The target is an ionisation energy of 5.36 eV, with a tolerance of 0.04 eV, and the candidates are 11 sheets that contain tungsten. Their ionisation energy is calculated one by one with LDA in SIESTA.

Earlier calculations give the mean nearest-neighbour distance for each candidate, as shown in the following table.

| candidate | form | mean nearest-neighbour distance (Å) |
|---|---|---|
| TaWS4 | single layer | 2.407 |
| WMoSe2S2 | single layer | 2.432 |
| Cu2WS4 | 2 layers | 2.244 |
| WMoSe4 | 3 layers | 2.529 |
| W2MoSe6 | single layer | 2.532 |
| WTe2 | single layer | 2.722 |
| WSe2 | 4 layers | 2.535 |
| W2TeS3 | 2 layers | 2.443 |
| W2Se3S | 2 layers | 2.461 |
| WMoS4 | 3 layers | 2.390 |
| WS2 | 4 layers | 2.394 |

The choice was guided by a trend seen in earlier results for sheets that contain tungsten, namely that a larger mean nearest-neighbour distance mostly comes with a lower ionisation energy.

The search begins with WMoSe2S2, for which the calculation gives 5.75 eV. The value exceeds the target, and the search therefore moves to a larger mean nearest-neighbour distance. For WSe2, with a mean nearest-neighbour distance of 2.535 Å, the result is 5.10 eV. The last two results define a straight line that reaches the target at a mean nearest-neighbour distance of about 2.494 Å. Of the candidates not yet calculated, W2Se3S (2.461 Å) is closest, and its result is 5.65 eV. A linear estimate from the two most recent results places the target near a mean nearest-neighbour distance of 2.500 Å. Among the crystals left, WMoSe4, with 2.529 Å, is closest and yields 5.34 eV. This value meets the target within the tolerance, so this crystal is the one being looked for.